**Screening crystals of space group I4_1md for a target volume per atom**

The goal was to identify which of 8 crystals of space group I4_1md has a volume per atom of 11.56 Å³ to within 0.70 Å³. For this purpose, the volume per atom was calculated with PBEsol in VASP, one candidate after another. The known values of the mean atomic mass for the candidates are collected in the following table.

| candidate | mean atomic mass (u) |
|---|---|
| BaInBi | 153.7 |
| Ga2TeSe2 | 85.0 |
| BaPdTe | 123.8 |
| MoPbO4 | 61.2 |
| SrPdTe | 107.2 |
| TiTaO4 | 48.8 |
| NaBiSeS | 85.8 |
| LiVF4 | 22.3 |

Earlier results for crystals of space group I4_1md show that those with a higher mean atomic mass mostly also have a larger volume per atom, and this trend guided the choice among the candidates. The first candidate, SrPdTe, gives a volume per atom of 26.35 Å³. The value exceeds the target, and we therefore selected TiTaO4, whose mean atomic mass of 48.8 u is lower. Its calculation gives 11.14 Å³. The crystal thus meets the target of 11.56 Å³ within the tolerance and is the one the search was aimed at.